## Matching a target ionisation energy within films with (100) faces that contain nitrogen

An ionisation energy of 5.542 eV, within 0.080 eV, is sought among 8 films with (100) faces that contain nitrogen. The ionisation energy of each candidate is obtained separately from a PBEsol calculation in Quantum ESPRESSO.

Earlier calculations give the mean nearest-neighbour distance of each candidate, as listed in the table below.

\begin{tabular}{lrrr}
\hline
candidate & crystal structure & film & mean nearest-neighbour distance (Å) \\
\hline
YSc4N5(100) & I4/m & 10.8 Å & 2.1422 \\
AlBN2(100) & Pmn2\_1 & 12.7 Å & 1.6197 \\
InAlN2(100) & Pna2\_1 & 8.6 Å & 1.8937 \\
Y2Sc3N5(100) & C2/m & 19.0 Å & 2.2004 \\
Sc5InN6(100) & C2/m & 9.5 Å & 2.1191 \\
ZnSiN2(100) & Pna2\_1 & 5.2 Å & 1.7186 \\
NaN3(100) & C2/m & 8.9 Å & 1.4963 \\
AlGaInN3(100) & C2/m & 15.0 Å & 2.0393 \\
\hline
\end{tabular}

Among films with (100) faces that contain nitrogen, a larger mean nearest-neighbour distance has generally gone together with a lower ionisation energy in earlier results, which helps to decide which candidate to try. The calculation for InAlN2(100), the first candidate, yields an ionisation energy of 5.379 eV. To bring the result up, a crystal with a smaller mean nearest-neighbour distance is needed, and ZnSiN2(100), with a mean nearest-neighbour distance of 1.7186 Å, gives 5.615 eV. This meets the target of 5.542 eV within the tolerance, so this crystal is the match, after two runs.